Among 11 crystals that contain boron, the one with a volume per atom of 12.457 Å³, within 0.500 Å³, is sought. Candidates are calculated one after another with r2SCAN+D3(BJ)-ATM, using the unnamed plane-wave code.

For each candidate, the mean atomic mass is known in advance. The values are:

```json
[
  {"candidate": "B2AsP", "structure": "P-4m2", "mean atomic mass (u)": 31.9},
  {"candidate": "Sc3Al3GaIn4BN12", "structure": "P3", "mean atomic mass (u)": 38.5},
  {"candidate": "AlB2", "structure": "P6/mmm", "mean atomic mass (u)": 16.2},
  {"candidate": "InBPN", "structure": "P3m1", "mean atomic mass (u)": 42.7},
  {"candidate": "B6PN5", "structure": "Cm", "mean atomic mass (u)": 13.8},
  {"candidate": "AlBPN", "structure": "P-6m2", "mean atomic mass (u)": 20.7},
  {"candidate": "BN", "structure": "zinc blende", "mean atomic mass (u)": 12.4},
  {"candidate": "CuBSe2", "structure": "I-42d", "mean atomic mass (u)": 58.1},
  {"candidate": "Al2InBP4", "structure": "R3m", "mean atomic mass (u)": 37.9},
  {"candidate": "In5BN6", "structure": "P31m", "mean atomic mass (u)": 55.7},
  {"candidate": "Ga2BSbAs2", "structure": "P3m1", "mean atomic mass (u)": 70.3}
]
```

In selecting candidates, use was made of the observation that crystals that contain boron with a higher mean atomic mass mostly have a larger volume per atom, according to earlier results. The search begins with AlB2, which gives 8.371 Å³. The result lies below the target, so B2AsP, whose mean atomic mass is higher at 31.9 u, is calculated next. It yields 12.523 Å³. This crystal is therefore the one sought.